## Share of Ge replaced by Sn as a route to a target lattice parameter c in Ge (diamond)

The aim is to find the share of Ge replaced by Sn at which Ge (diamond) has a lattice parameter c of 5.99 Å, within 0.04 Å. Each run is a MACE-MPA-0 calculation in MACE 0.3.16. The search is limited to the settings 0, 25, 50, 75 and 100 %, since runs are possible there and nowhere else.

At 0 %, the first value is 5.72 Å. The first run used a setting at one end of the range, and its result was too low. Only settings on one side of it remain. The next run uses 25 % and gives 5.98 Å. This result is close enough to the target, so no further run is needed.